For Rh5B4 (P6_3/mmc), the goal is a change in volume per atom of −5.943 % within 0.200 %, and the pressure that gives it is sought through PBEsol calculations in VASP 6.6.1. Runs are possible at 5, 10, 15 and 20 GPa only, so the answer has to be one of these settings.

With the setting at 10 GPa, the first result is −3.243 %. A second run at 15 GPa is needed, because the value is too high and one point alone does not show the direction. It gives −4.662 %. Linear estimation from the last two runs gives about 19.5 GPa. At 20 GPa, the closest setting available, the result is −5.971 %. This meets the target of −5.943 %: at 20 GPa, the value is −5.971 %, after three runs.